Among 14 crystals that contain nitrogen, one with an effective electron mass of 0.107 mₑ, within 0.020 mₑ, is sought. Calculations use TPSS in VASP 6.6.1, one candidate per run. For each candidate, band gap is already available from earlier calculations:

```
candidate  structure  band gap (eV)
Al2AsN            Cm          1.457
AlGaIn2N4         Pm          0.497
Sn3N4          I-43d          0.317
Hf2N2O         P-3m1          1.880
YGaN2          P-4m2          0.385
InBN2           P3m1          0.629
AlBN2         Pca2_1          4.585
Al3P2N          Imm2          0.428
YAlN2           R-3m          0.666
YScInN3         P3m1          1.200
Ca2ZnN2       I4/mmm          0.713
Si2GeN4          R3m          2.684
SrCN2           R-3m          3.597
InAlN2          P3m1          0.793
```

Guide for crystals that contain nitrogen: a larger band gap mostly means a larger effective electron mass, according to earlier results.

1. Al3P2N is calculated first. Its effective electron mass is 0.345 mₑ.
2. The last value is too high. Moving to a smaller band gap, the next candidate is Sn3N4, with 0.317 eV. It gives 0.106 mₑ.

This crystal meets the target of 0.107 mₑ within tolerance. The search ends after two runs.